Which biaxial strain in the (010) plane gives SiGe (Pmma) a volume per atom of 22.437 Å³, within 0.050 Å³? Runs with PBEsol in GPAW 26.7.0 settle it. You can run the calculation at 0, +1, +2 and +3 %, but at no other setting.

The run at 0 % comes first and returns 21.443 Å³. The current result is too low. Because stretching a crystal usually gives it more volume, the step goes to +2 %. It gives 22.104 Å³. A straight line through the last two runs reaches the target near +3.0 %. The nearest available setting is +3 %, which gives 22.455 Å³. That meets the target 22.437 Å³ within the tolerance. Search complete after three runs.